### Tuning the density of ZrPbSeO2 (P4/mmm) by pressure

For ZrPbSeO2 (P4/mmm), the density depends on the pressure. Using PBEsol in ABINIT 10.8.3, we search for the pressure that gives 7.71 g/cm³, within 0.04 g/cm³. Consider only 0, 3, 6 and 12 GPa, since runs at any other setting are not possible here.

A first calculation at 0 GPa gives 7.32 g/cm³. The value so far is too low. Since pressure raises the density, the next setting is 6 GPa. It gives 7.70 g/cm³. Since this agrees with the target 7.71 g/cm³ within the tolerance, the search stops here.